**Finding the pressure that gives BAs (zinc blende) a set Debye temperature**

We look for the pressure that brings the Debye temperature of BAs (zinc blende) to 689.4 K, to within 2.0 K, with PBE calculations run in VASP. Only 0, 3, 6, 9 and 12 GPa are available as settings for the runs.

The first run, at 0 GPa, gives 671.6 K. With the starting setting at one end of the range giving too low a value, all remaining candidates lie on one side. Running 3 GPa gives 681.4 K. A straight line through the last two runs reaches the target near 5.4 GPa. The nearest available setting is 6 GPa, which gives 689.9 K. That meets the target 689.4 K within the tolerance. Search complete after three runs.